Take NaCl (rock salt). Which share of Cl replaced by I gives it a bulk modulus of 21.8 GPa, to within 0.4 GPa? We'll find out by running PBEsol in Quantum ESPRESSO 7.5. Runs are possible at 0, 25, 50, 75 and 100 %. That's the full list.

Let's begin at 0 %. We get 25.8 GPa.

Too high at the extreme setting. So we can drop that end and look only the other way. 25 % is next. The result is 22.0 GPa. That is close enough to 21.8 GPa. The search is done after two runs.